Which biaxial strain in the (010) plane brings TiSiN2O (Cc) to the target minimum direct gap?

We want the biaxial strain in the (010) plane that brings the minimum direct gap of TiSiN2O (Cc) to 3.96 eV, allowing 0.01 eV either way. Calculations with B3LYP in Quantum ESPRESSO 7.5 settle this. We took structures that had already been relaxed with r2SCAN. The settings we can compute are limited to -1.2, 0, +1.2 and +2.4 %.

The first run, at 0 %, gives 4.13 eV. The result is too high, and with just one run the direction is unclear. We therefore try -1.2 %, which gives 4.19 eV.

The linear estimate from the last two runs is about +3.4 %. The nearest setting we can use is +2.4 %, and it gives 3.96 eV. With that, the result is within the tolerance and the search is done.